Crystals of four elements: matching a target band gap

The task is to find which of 11 crystals of four elements has a band gap of 1.4 eV, within 0.1 eV. The band gap is calculated for one candidate at a time, with r2SCAN in GPAW. Relaxation of the structures was done first, with PBE.

For all candidates, the mean atomic mass is known in advance. The values follow.

| candidate | structure | mean atomic mass (u) |
|---|---|---|
| ZrSn3Te2S6 | Cm | 74.6 |
| Cs2InAgBr6 | Fm-3m | 96.8 |
| Ba3ZrTi2O9 | Amm2 | 49.5 |
| CaTi2PbO6 | P4/mmm | 43.9 |
| HfSi2SnO8 | I-4m2 | 40.1 |
| ZnBeTeS | R3m | 58.5 |
| YScGa4N6 | Cm | 41.4 |
| Al2In2Sb3As | Pmm2 | 90.5 |
| Ga5InSb3P3 | Cm | 76.8 |
| Sc2AlGaN4 | Cm | 30.3 |
| PdPtSiGe | Pmn2_1 | 100.6 |

Earlier results cover crystals of four elements. In them, a smaller band gap usually accompanies a higher mean atomic mass. That trend guides which candidate comes next.

The search starts with YScGa4N6. The result is 3.0 eV. The result is above the target. So a crystal with a higher mean atomic mass comes next: Ga5InSb3P3, at 76.8 u. It yields 0.4 eV. A straight line through the last two results puts the target at a mean atomic mass of about 63.2 u. Of the remaining candidates, ZnBeTeS comes nearest, at 58.5 u. It gives 1.3 eV. That is the crystal looked for. No further candidates are needed.